The lattice parameter a of NiCu (P3m1) should reach 2.4607 Å within 0.0020 Å. The pressure is varied to find the point. Method: PBEsol, program: VASP 6.6.1. The choice is limited to 0, 2, 4 and 8 GPa. Runs at other settings are not possible.

At 0 GPa, the first calculation gives 2.4759 Å. The value so far is too high. It is known that pressure usually shortens the lattice parameters. So the next setting is 4 GPa. It gives 2.4600 Å. Done. 4 GPa, with 2.4600 Å. Total: two runs.